## Crystals of space group C2/m: locating a crystal with a prescribed mean nearest-neighbour distance

From 13 crystals of space group C2/m, a crystal with a mean nearest-neighbour distance of 2.150 Å, within 0.030 Å, was sought. Each candidate was calculated individually with PBEsol in GPAW.

For all candidates, the mean atomic mass had been determined previously. The values are listed below.

```
candidate      mean atomic mass (u)
KSc2AgO4                      37.61
Hf3Nb3C2N4                    74.52
Na2CO3                        17.66
Sc3NiSi3                      39.69
Ta10NbV                      162.78
VMnInB2                       48.46
Ca2TaBiO6                     56.61
Si7Sn                         39.41
WMoSi4                        65.36
Ag3W5                        155.35
Na4AlGaNi2F14                 26.00
In2Cu                         97.73
YCu3Bi2O6                     66.12
```

Earlier results for crystals of space group C2/m had shown a tendency for those with a higher mean atomic mass to have a larger mean nearest-neighbour distance as well, and the search made use of this.

The first candidate was Si7Sn, for which the mean nearest-neighbour distance came out as 2.374 Å. Since the value exceeded the target, the next candidate had a lower mean atomic mass. This was Na4AlGaNi2F14 (26.00 u), which gave 1.972 Å. According to a linear estimate, the target corresponded to a mean atomic mass of about 31.94 u. The next candidate was KSc2AgO4 (37.61 u), which gave 2.137 Å. This crystal was therefore the one sought, and the search ended.